## Screening crystals of space group Pmmm by density

Here we go through 14 crystals of space group Pmmm, calculating the density of one at a time with MACE-MPA-0 in MACE 0.3.16, until one reaches 4.444 g/cm³ within 0.300 g/cm³.

Below, each candidate is shown with its mean atomic mass, which is known beforehand.

```json
[
  {"candidate": "YSc2AlN4", "mean atomic mass (u)": 32.73},
  {"candidate": "Ga2Co3Ag3", "mean atomic mass (u)": 79.98},
  {"candidate": "HfTi3O8", "mean atomic mass (u)": 37.51},
  {"candidate": "MnFe2Ni2Pt3", "mean atomic mass (u)": 108.66},
  {"candidate": "NbWMo2Ge8", "mean atomic mass (u)": 87.47},
  {"candidate": "TiIrO4", "mean atomic mass (u)": 50.68},
  {"candidate": "AlFePtRh", "mean atomic mass (u)": 95.20},
  {"candidate": "Al7Co", "mean atomic mass (u)": 30.98},
  {"candidate": "Al6CoRh3Ru2", "mean atomic mass (u)": 60.97},
  {"candidate": "SrCuSO", "mean atomic mass (u)": 49.81},
  {"candidate": "ZrSi2SnO8", "mean atomic mass (u)": 32.84},
  {"candidate": "Co3Pd3Mo2", "mean atomic mass (u)": 85.99},
  {"candidate": "Fe2CoNi2Pd2Pt", "mean atomic mass (u)": 86.99},
  {"candidate": "NbV2WO8", "mean atomic mass (u)": 42.22}
]
```

In earlier results for crystals of space group Pmmm, a higher mean atomic mass usually came with a higher density. The search makes use of this. The first candidate is Fe2CoNi2Pd2Pt, and its density comes out as 11.002 g/cm³. Too high, so we pick a lower mean atomic mass. For Al7Co, with 30.98 u, we get 3.410 g/cm³. A straight line through the last two results puts the target at a mean atomic mass of about 38.61 u. Of the crystals left, HfTi3O8 comes nearest, at 37.51 u, and gives 5.558 g/cm³. Linear estimation from the last two results points to a mean atomic mass of about 34.12 u. Next is ZrSi2SnO8, closest at 32.84 u, giving 5.133 g/cm³. Since the value is too high, we move to YSc2AlN4, which has a lower mean atomic mass (32.73 u). The result is 4.660 g/cm³. This crystal is the one we were looking for.